Here we search 14 crystals that contain caesium for one with a minimum direct gap of 5.893 eV, with a tolerance of 0.300 eV. Each step is an HSE06@PBE calculation in GPAW for a single candidate. Before these calculations, the crystal structures had been relaxed with a different method, PBEsol.

Each candidate's mean atomic mass is known in advance and appears in the table.

| candidate | mean atomic mass (u) |
|---|---|
| Cs2SiF6 (Fm-3m) | 45 |
| Cs2SnF6 (Fm-3m) | 55 |
| CsCdCl3 (cubic perovskite) | 70 |
| CsRbF2 (P4/mmm) | 64 |
| Cs2GeF6 (Fm-3m) | 50 |
| CsCdBr3 (P6_3/mmc) | 97 |
| CsKH2F4 (I422) | 31 |
| Cs3AuTe (P6_3/mmc) | 145 |
| Cs2SnF6 (P-3m1) | 55 |
| Cs2HfCl6 (Fm-3m) | 73 |
| Cs2PdBr4 (P4/mmm) | 99 |
| Cs2Pb2IBr5 (Cmmm) | 121 |
| Cs2SnPbBr3Cl3 (Pmmm) | 94 |
| Cs2PbO3 (Cmc2_1) | 87 |

Earlier results for crystals that contain caesium show that those with a higher mean atomic mass mostly have a smaller minimum direct gap. We can use this to guide our choice.

Starting with CsCdBr3, we get a minimum direct gap of 4.056 eV. Too low. The next candidate should have a lower mean atomic mass, so we take Cs2HfCl6, at 73 u, and get 5.743 eV. This lies within the tolerance, so the search ends with this crystal.